# HfMoN2 (P-3m1): adjusting biaxial strain in the (0001) plane to reach a target volume per atom

We look for the biaxial strain in the (0001) plane that brings the volume per atom of HfMoN2 (P-3m1) to 10.480 Å³, within 0.040 Å³, calculating each setting with PBE in VASP 6.6.1. The settings available for the runs are -4.5, -3, -1.5 and 0 %, and no others.

Run one is at 0 %. It gives 11.002 Å³. The current value is too high. From physics, stretching a crystal usually gives it more volume. That points us to -1.5 %, and the run gives 10.755 Å³.

Following a straight line through the two latest results, the target should lie near -3.2 %. The run at -3 %, the nearest setting, gives 10.506 Å³. The value lies within the tolerance of the target, so no further runs are needed.